Calculations with CP2K, using PBE, are performed candidate by candidate in order to find which of 11 crystals of space group P6_3mc has a minimum direct gap of 1.686 eV, within 0.100 eV. The crystal structures had previously been relaxed with PBEsol. The table below gives the mean atomic mass of each candidate, which is known in advance.

| candidate | mean atomic mass (u) |
|---|---|
| MgS | 28.2 |
| TiSiO4 | 23.3 |
| HfSiO4 | 45.1 |
| Ca2SiO4 | 24.6 |
| CdSe | 95.7 |
| AlGa2N3 | 34.7 |
| SiGe6O8 | 39.5 |
| SiSn6O8 | 57.9 |
| CdS | 72.2 |
| SiPb6O8 | 93.3 |
| VGaC2 | 36.2 |

Among crystals of space group P6_3mc, a higher mean atomic mass has generally gone together with a smaller minimum direct gap in earlier results. The search makes use of this.

1. For AlGa2N3, the first crystal calculated, the minimum direct gap is 2.530 eV.
2. As the result exceeds the target, the next candidate should have a higher mean atomic mass. HfSiO4, with 45.1 u, yields 4.803 eV.
3. That HfSiO4 moves the result away from the target indicates that the mean atomic mass is only a partial guide. The search is continued. Being too high, the result points towards a higher mean atomic mass. The choice falls on CdSe (95.7 u), which gives 0.588 eV.
4. This is too low, so a crystal with a lower mean atomic mass is taken next: CdS, whose mean atomic mass is 72.2 u. It gives 1.154 eV.
5. Joining the last two results by a straight line suggests a mean atomic mass near 50.1 u. Among those left, SiSn6O8 (57.9 u) is the nearest and gives 1.706 eV.

This is the crystal that was sought, and the search ends after five runs.